The task was to identify which of 13 crystals that contain silicon has a band gap of 5.16 eV within 0.20 eV. The band gap was computed successively for individual candidates with WC in GPAW. The structures entering these calculations had been optimized with PBE.

The mean atomic mass of each candidate is already known and is listed below.

```
candidate          mean atomic mass (u)
Ni3PdSiGe (Pmma)                     64
Si4SnC5 (Cm)                         29
SiO2 (P4_2/mnm)                      20
SnSiO4 (F222)                        35
ZnSiCl6 (R-3)                        38
LaFe3Si2 (P6/mmm)                    60
ZrSiO4 (F222)                        31
Co7SiGe (P3m1)                       57
ZrSiO4 (C2)                          31
Si3Ge3N8 (Pm)                        30
PdPt2RuSi4 (Pm)                      89
Si3SnO8 (C2/m)                       28
HfTiSi2Ge2 (P2)                      71
```

Earlier results for crystals that contain silicon show that those with a higher mean atomic mass mostly have a smaller band gap. This trend was used to guide the choice among the candidates.

For PdPt2RuSi4, the first candidate, the calculation yields 0.00 eV. To raise the result, we selected a crystal with a lower mean atomic mass: SnSiO4, at 35 u. Its calculation yields 2.50 eV. As the result falls short of the target, we turned to a crystal with a lower mean atomic mass, namely SiO2 (20 u), which yields 5.03 eV. With the tolerance met, this crystal is identified as the one sought.